# Which strain along [11-20] under uniaxial stress brings TaSi3C4 (P3m1) to the set uniaxial stress

The question is at which strain along [11-20] under uniaxial stress the uniaxial stress of TaSi3C4 (P3m1) comes to 11.397 GPa, within 1.000 GPa. It is settled by PET-MAD-S 1.6 calculations run in UPET. Runs are possible only at -3, -1.5, +1.5 and +3 %.

A first calculation at +1.5 % yields 5.584 GPa. More stretching needs more tensile stress. With the current value too low, that points to +3 %, which gives 10.826 GPa. The search ends with this run, as the result lies within the tolerance.